Which of the crystals of space group Imma has the wanted volume per atom

Out of 10 crystals of space group Imma, I wanted one whose volume per atom came to 10.6 Å³ within 0.2 Å³. I ran PBE+U calculations in VASP 6.6.1, one candidate after another. The table below gives the known mean atomic mass of each candidate.

| candidate | mean atomic mass (u) |
|---|---|
| InNiAg2F7 | 47 |
| K2CrCdF7 | 34 |
| LiVNiO4 | 26 |
| Na2VNiO4 | 27 |
| RbScMnF6 | 33 |
| KFeRuF6 | 34 |
| VCrFeO4 | 32 |
| CaLiFe2F7 | 27 |
| EuCo3Si2 | 64 |
| Na2FeCoF7 | 27 |

Among crystals of space group Imma, earlier results showed mean atomic mass and volume per atom mostly rising together: a higher mean atomic mass usually meant a larger volume per atom. This guided the choice.

First I calculated InNiAg2F7. Its volume per atom was 14.8 Å³.

That was too high, so I took a crystal with a lower mean atomic mass next: Na2VNiO4, with a mean atomic mass of 27 u. It gave 10.6 Å³.

Na2VNiO4 met the target with 10.6 Å³, after two runs.